**Picking a crystal from crystals that contain aluminium by its Debye temperature**

Among 12 crystals that contain aluminium, we look for one with a Debye temperature of 537.1 K, to within 10.0 K. Calculations use r2SCAN in the unnamed code, one candidate per run.

The mean atomic masses of all candidates are available beforehand and listed here:

| candidate | structure | mean atomic mass (u) |
|---|---|---|
| TiAl3 | I4/mmm | 32.20 |
| ScAlN2 | P-4m2 | 24.99 |
| Al2RhRu | P4/mmm | 64.49 |
| AlB2SbP2 | P3m1 | 38.72 |
| Al3CuAg | P3m1 | 50.47 |
| YAl2N3 | P-3m1 | 30.82 |
| Nb3Al2WC2 | P3m1 | 67.57 |
| AlCuRh2 | Pmm2 | 74.09 |
| Zr3HfAl2C2 | P3m1 | 66.27 |
| TiAlNi2 | Heusler | 48.06 |
| AlCu2Pt | I-4m2 | 87.29 |
| Al3GaCo4 | Im-3m | 48.30 |

Earlier results for crystals that contain aluminium point to a trend. A higher mean atomic mass mostly comes with a lower Debye temperature, so we pick candidates accordingly. Candidate one: Al3GaCo4. Result: 619.9 K. The value is above the target. A higher mean atomic mass is therefore sought, and Al2RhRu (64.49 u) is calculated next, giving 548.7 K. Following a straight line through the last two points, we look for a mean atomic mass near 67.13 u. That leads to Nb3Al2WC2 (67.57 u), with a result of 541.7 K. The result is close enough to 537.1 K, so we have found the crystal we were after.